Which of the point defects in crystals that contain indium has the substitution energy we want

The task is to find, among 13 point defects in crystals that contain indium, one with a substitution energy of 6.417 eV, give or take 0.200 eV. Candidates are calculated one by one with PBEsol in VASP.

The change in volume per atom of every candidate is known from earlier calculations and is listed here.

```
candidate    crystal structure                      defect  change in volume (%)
InBP2                      R3m  Hg-doped, cell of 28 atoms                 -1.44
GaIn5N6                   P31m  Sn-doped, cell of 36 atoms                  0.39
AlGaIn2As4                 R3m  Pb-doped, cell of 32 atoms                  2.66
In2Pt             antifluorite  Zn-doped, cell of 24 atoms                 -1.30
YSc3InN5                   R3m   O-doped, cell of 30 atoms                 -0.28
CuInS2                   I-42d  Te-doped, cell of 32 atoms                  2.23
Al3Ga2In3N8               P3m1  Si-doped, cell of 48 atoms                 -0.43
LaInPd2               P6_3/mmc  Sn-doped, cell of 32 atoms                  0.05
Sc5InN6                  P-3m1  Si-doped, cell of 36 atoms                  3.53
GaInAsP                    R3m  Zn-doped, cell of 28 atoms                 -0.86
AlInP2                     R3m   S-doped, cell of 28 atoms                  0.12
Ga2In4As5P                P3m1  Sn-doped, cell of 36 atoms                  1.25
Y2ScInN4                   R3m  Ti-doped, cell of 32 atoms                 -1.83
```

For point defects in crystals that contain indium, past results indicate that the change in volume per atom and the substitution energy tend to rise together. A larger change in volume per atom therefore points to a higher substitution energy, which informs the next choice.

The first candidate is Hg-doped InBP2, with a substitution energy of 0.266 eV. Since the value is below the target, a crystal with a larger change in volume per atom comes next. Si-doped Sc5InN6, whose change in volume per atom is 3.53 %, yields 6.519 eV. This is the crystal being sought, so the search ends here.